### Search over thickness of a film with (010) faces for a target mean nearest-neighbour distance of ZrNi (Cmcm)

For ZrNi (Cmcm), the question was at which thickness of a film with (010) faces its mean nearest-neighbour distance would equal 2.6262 Å, within 0.0020 Å. It was answered with PET-OMat-S calculations run in UPET. No runs were possible at settings other than 5, 10, 15 and 20 Å.

A first run was made at 20 Å, giving 2.6317 Å. Starting from an extreme setting gave a value that was too high. With every remaining setting on one side, 10 Å was tried next, and the result was 2.6140 Å.

The target was enclosed by the results at 10 Å and 20 Å, and 15 Å, lying between them, came next. The value there was 2.6257 Å. That value was close enough to 2.6262 Å, and the search stopped there, having taken three runs.